Looking for the right elastic constant C13 among elemental crystals

There are 8 elemental crystals to choose from, and the target is an elastic constant C13 of 107.4 GPa, within 4.0 GPa. Each candidate gets its own SevenNet-l3i5 calculation in SevenNet.

As a starting point, here is the mean nearest-neighbour distance of each candidate from earlier calculations.

\begin{tabular}{lr}
\hline
candidate & mean nearest-neighbour distance (Å) \\
\hline
Cu (P6\_3/mmc) & 2.55 \\
Au (I4/mmm) & 2.87 \\
Be (hcp) & 2.23 \\
Sc (hcp) & 3.23 \\
Tc (hcp) & 2.73 \\
Na (I4/mmm) & 3.63 \\
Ca (I4/mmm) & 3.79 \\
Y (hcp) & 3.55 \\
\hline
\end{tabular}

A useful pattern holds for elemental crystals in earlier results: a larger mean nearest-neighbour distance mostly comes with a lower elastic constant C13. The first candidate is Ca, and its elastic constant C13 comes out as 14.3 GPa. Below the target, then. Next in line is Sc, chosen for its smaller mean nearest-neighbour distance of 3.23 Å, and it gives 40.1 GPa. To bring the value up, a crystal with a smaller mean nearest-neighbour distance is chosen: Tc, at 2.73 Å. It gives 243.9 GPa. Too high, then. Next is Au, whose mean nearest-neighbour distance of 2.87 Å is larger, and it yields 121.7 GPa. After four runs, the search ends without a match. Judging by the results so far and the rule that steered the search, the crystal being sought should have a mean nearest-neighbour distance between 2.87 Å and 3.23 Å, yet none of the untried candidates falls in that range. The nearest result came from Au, at 121.7 GPa.